Candidates: 11 crystals that contain antimony. The Young's modulus of each is calculated in turn with MACE-MPA-0 in MACE until one reaches 31 GPa within 5 GPa.

Mean nearest-neighbour distance for each candidate, from earlier calculations:

```
candidate           mean nearest-neighbour distance (Å)
In7Sb4P3 (Imm2)                                    2.71
PbSb2O6 (R-3m)                                     2.07
TaNb3Sb2As2 (Cm)                                   2.67
Al2GaIn3Sb6 (P31m)                                 2.73
InAu2Sb (Pmmn)                                     2.85
Ga7SbAs3N3 (R3m)                                   2.18
GaSbSe3 (Cc)                                       2.48
Rb2Ca2SbAs (P4mm)                                  3.23
Ca3SbN (Pm-3m)                                     2.64
Sn2BiSb3Te8 (Pm)                                   3.05
Fe3Cu3Sb2 (P-4m2)                                  2.68
```

The choice of candidate follows a trend seen in earlier results for crystals that contain antimony. There, a larger mean nearest-neighbour distance mostly comes with a lower Young's modulus.

The search starts with Fe3Cu3Sb2, which gives 122 GPa. The last value is too high. Moving to a larger mean nearest-neighbour distance, the next candidate is Rb2Ca2SbAs, with 3.23 Å. It gives 28 GPa. The target of 31 GPa is met by this crystal, and the search stops here.